# Search of crystals of space group Pm for a set value of minimum direct gap

Calculations with PBE in Quantum ESPRESSO 7.5 are used to find, among 11 crystals of space group Pm, one whose minimum direct gap is 1.564 eV within 0.050 eV. Candidates are taken one at a time.

Values of the formation energy for all candidates, obtained in earlier calculations, are collected in the table below.

| candidate | formation energy (eV/atom) |
|---|---|
| AlGa3In2N6 | −0.35 |
| Ga8As7P | −0.35 |
| AlGa5As5P | −0.38 |
| GaIn3P4 | −0.26 |
| AlGaSb2N4 | −0.08 |
| ZrSi2GeO8 | −2.42 |
| Lu2AlGaIn2N6 | −0.64 |
| TaNbO5 | −2.75 |
| Ga3InN4 | −0.28 |
| GeSn5N8 | 0.32 |
| Cd3PbTe2Se2 | −0.47 |

Among crystals of space group Pm, a higher formation energy has mostly gone with a smaller minimum direct gap in earlier results, and the choice of candidates is guided by this. The first calculation, for AlGa3In2N6, yields 0.598 eV. This is too low, so the next candidate has a lower formation energy: TaNbO5, with −2.75 eV/atom. It gives 2.414 eV. This is too high, so the next candidate has a higher formation energy: Lu2AlGaIn2N6, with −0.64 eV/atom. It gives 1.513 eV. The value is too low. A crystal with a lower formation energy is taken next, ZrSi2GeO8 (−2.42 eV/atom), and gives 1.572 eV. This is the crystal sought, as its value is close enough to 1.564 eV.